The aim is to find, among 11 crystals that contain tantalum, a crystal with a density of 8.04 g/cm³, allowing 0.30 g/cm³. Calculations with r2SCAN in VASP are done for one candidate after another. For every candidate, the mean atomic mass is known in advance and is given in the following table.

```
candidate           mean atomic mass (u)
Ta5Ag3 (C2/m)                      153.5
TaNb3P4 (Cm)                        72.9
YTaGe2 (Pmc2_1)                    103.8
ScTaSn2O6 (Amm2)                    55.9
TaCr3Si4 (R3)                       56.2
TaW2Mo (C2/c)                      161.1
La3YTa2Nb2O16 (C2)                  54.6
YTaNi2Sn2 (R3m)                    104.1
Ba2TaRuO6 (P4/mmm)                  65.3
TaFe2W (Heusler)                   119.1
TaNb2N3 (C2/m)                      68.1
```

For crystals that contain tantalum, earlier results indicate that the density is mostly higher where the mean atomic mass is higher. This relation helps in choosing which candidate to try.

The first candidate is TaW2Mo, and its density comes out as 16.39 g/cm³.

This is too high, so a crystal with a lower mean atomic mass is chosen next: TaNb2N3, with a mean atomic mass of 68.1 u. It gives 10.62 g/cm³.

Since the value is too high, we move to a crystal with a lower mean atomic mass, namely ScTaSn2O6 at 55.9 u. Its result is 6.68 g/cm³.

Fitting a straight line to the last two results places the target at a mean atomic mass of about 60.1 u. Among those left, TaCr3Si4 with 56.2 u comes closest, and the calculation returns 7.21 g/cm³.

This is too low, so a crystal with a higher mean atomic mass is chosen next: Ba2TaRuO6, with a mean atomic mass of 65.3 u. It gives 8.07 g/cm³.

Since this result falls within the tolerance, this is the crystal that was sought, found after five runs.